## Searching films with (11-20) faces that contain oxygen for one with a wanted electron affinity

I looked for a crystal with an electron affinity of 4.886 eV, within 0.090 eV, among 13 films with (11-20) faces that contain oxygen, working through them one at a time with PBE+D3(BJ) in CP2K. The crystal structures themselves had been relaxed beforehand with PBEsol. For each candidate, the band gap is known from earlier calculations. Here they are:

| candidate | crystal structure | film | band gap (eV) |
|---|---|---|---|
| AlGaO3(11-20) | R3c | 7.3 Å | 2.26 |
| InGaZnO4(11-20) | R3m | 8.3 Å | 1.41 |
| La2SeO2(11-20) | P-3m1 | 8.1 Å | 2.15 |
| Mg5Zn3Cu2O10(11-20) | – | 8 Å, Cu at the surface | 1.31 |
| MgZn2O3(11-20) | P3m1 | 6.5 Å | 1.86 |
| MgZn3O4(11-20) | R3m | 4.8 Å | 1.83 |
| ZnGaTlO4(11-20) | R3m | 8.5 Å | 0.54 |
| Mg2ZnCdO4(11-20) | R-3m | 7.7 Å | 0.46 |
| Mg5Zn3Hg2O10(11-20) | – | 8 Å, Hg at the surface | 1.69 |
| GaCuO2(11-20) | P6_3/mmc | 4.5 Å | 0.56 |
| MgZnO2(11-20) | P3m1 | 4.9 Å | 2.22 |
| Zn3CdO4(11-20) | P3m1 | 8.2 Å | 1.02 |
| Mg5Zn3Sn2O10(11-20) | – | 8 Å, Sn at the surface | 2.46 |

For films with (11-20) faces that contain oxygen, earlier results show the band gap and electron affinity mostly move in opposite directions: where the band gap is larger, the electron affinity is mostly smaller. That guided the choice.

The search began with MgZn2O3(11-20), at 3.907 eV. That is too low, so next I took a crystal with a smaller band gap: Zn3CdO4(11-20), whose band gap is 1.02 eV. It gave 4.850 eV. That makes this crystal the one being looked for, and the search stops here.